Among 10 crystals of three elements, we look for one whose density comes to 4.43 g/cm³ within 0.10 g/cm³, calculating the density with PBE in VASP 6.6.1 for one candidate after another. The mean atomic mass is already known for every candidate and is listed in the table below.

```
candidate  structure  mean atomic mass (u)
Ga2AsP          P3m1                 61.34
Tb2GeO          R-3m                101.62
SrDy3Ru       P6/mmm                135.24
NaCa2H2       P6/mmm                 21.03
MgZn4O         P-6m2                 50.30
SrLiBr3           Pm                 66.85
Y2HfF         I4/mmm                 93.83
TiBrF3        P6_3mc                 36.95
MgZr2H6        P-3m1                 23.64
ZnCd2S3           P1                 64.40
```

Among crystals of three elements, a higher mean atomic mass has mostly gone together with a higher density in earlier results. The search makes use of this tendency.

The search starts with Tb2GeO, and the result is 8.77 g/cm³. To bring the result down, a crystal with a lower mean atomic mass is chosen, namely MgZr2H6 at 23.64 u, and it yields 4.41 g/cm³. This meets the target 4.43 g/cm³ within the tolerance, and the search among the crystals concludes after two runs.